For FeC5O5 (C2/c), we search for the pressure that gives a band gap of 3.44 eV, within 0.01 eV. Each run uses LDA+U in VASP. A relaxation with HSE06+D3 provides the crystal structures for these calculations. We pick the answer from 0, 1, 2 and 3 GPa, because those are the only settings we can run.

We begin with 0 GPa, which gives 3.60 eV. We begin at the edge of the range and get a value that is too high. This leaves one direction open, so we continue with 2 GPa and obtain 3.48 eV. Fitting a straight line to the last two runs puts the target near 2.7 GPa. We take 3 GPa, the closest setting, which yields 3.44 eV. That is within the tolerance, so no further runs are needed.